Out of 14 crystals that contain nitrogen, we look for one with a maximum zone-centre phonon frequency without LO shift of 689.03 cm⁻¹, within 10.00 cm⁻¹, and compute the maximum zone-centre phonon frequency without LO shift one candidate at a time with PET-MAD-S 1.6 in UPET. Earlier calculations tell us the mean nearest-neighbour distance of all the candidates. Let us write them down.

```
candidate,structure,mean nearest-neighbour distance (Å)
Y2ScInN4,Pmmm,2.3503
Y2Ga3N5,Immm,2.1708
Ti4CN2,I-4m2,2.0819
TiTa2Nb3N6,P3m1,2.2068
AlGaSbN,Cm,2.0975
Ti2Al2CN,Imm2,2.0371
AlGaAsN,Pc,2.0210
InBN2,R-3m,2.0152
ZnSiN2,Ima2,1.7710
Zr3Si3N8,R-3m,1.8926
LiTa2SbN4,I-4m2,2.2020
Y2Sc2Al3N7,R-3m,2.1894
Ti3Nb2N5,R-3m,2.1449
YSc5N6,P2/m,2.2441
```

Here the mean nearest-neighbour distance helps us. For crystals that contain nitrogen, earlier results show that a larger mean nearest-neighbour distance mostly means a lower maximum zone-centre phonon frequency without LO shift, so we pick candidates accordingly.

1. First up is ZnSiN2. It comes out at 1049.41 cm⁻¹.
2. Too high. We move to a larger mean nearest-neighbour distance and take Y2Ga3N5, whose mean nearest-neighbour distance is 2.1708 Å. It gives 683.17 cm⁻¹.

This crystal meets 689.03 cm⁻¹, and we need to look no further.